**Finding the share of Ge replaced by Sn at which SiGe (Pmma) reaches a target density**

Which share of Ge replaced by Sn gives SiGe (Pmma) a density of 3.950 g/cm³, to within 0.050 g/cm³? This is determined by calculations with GFN1-xTB in tblite 0.8.0. The choice of setting is restricted to 0, 25, 50, 75 and 100 %.

A first calculation at 100 % yields 4.532 g/cm³.

The value from the first run, taken at a range limit, exceeds the target. The search continues on the one open side with 75 %, which gives 4.384 g/cm³.

A straight line through the last two runs reaches the target at about 2 %. The nearest available setting is 0 %, which gives 3.620 g/cm³.

The last two results, joined by a straight line, reach the target at about 32 %. At 25 %, the nearest available setting, the result is 3.920 g/cm³.

This is within the tolerance, and the search ends after four runs.